Calculations with AM05 in SIESTA determine at which biaxial strain in the (001) plane the band gap of Si (diamond) reaches 0.443 eV, to within 0.010 eV. No setting other than -2.4, -1.6, -0.8 and 0 % can be run.

A first calculation at −2.4 % returns 0.251 eV. The opening run, at an extreme setting, gave too low a value. That leaves settings on a single side. Next is −1.6 %, with a result of 0.346 eV. Drawing a straight line through the last two points puts the target near −0.78 %. At −0.8 %, the nearest available setting, the value is 0.439 eV. The value falls within the tolerance, and no further runs are needed.